With SevenNet-0 in SevenNet 0.13.0, the shear modulus of 10 crystals of two elements is calculated in turn to find one within 4.0 GPa of 48.6 GPa.

Earlier calculations give the mean nearest-neighbour distance of each candidate:

| candidate | structure | mean nearest-neighbour distance (Å) |
|---|---|---|
| YZn | CsCl type | 3.1017 |
| WMo6 | R-3 | 2.7334 |
| La3Au4 | R-3 | 3.0665 |
| Cu5Pt | C2/m | 2.5366 |
| Y2O3 | P-3m1 | 2.2890 |
| Si7C | P-4m2 | 2.2043 |
| AlN | wurtzite | 1.9011 |
| FeNi2 | Cmcm | 2.4723 |
| MoN | WC type | 2.1915 |
| Ta3Nb | P4/mmm | 2.8758 |

Among crystals of two elements, a larger mean nearest-neighbour distance mostly goes with lower values of shear modulus, according to earlier results. The search uses this.

The search starts with MoN: 102.6 GPa. This is above the target. A candidate with a larger mean nearest-neighbour distance should help, and Ta3Nb has one, at 2.8758 Å. Its result is 10.6 GPa. Linear estimate from the last two results: a mean nearest-neighbour distance of about 2.5932 Å. Next is Cu5Pt, nearest at 2.5366 Å, giving 44.9 GPa. This crystal is the one looked for, found after three runs.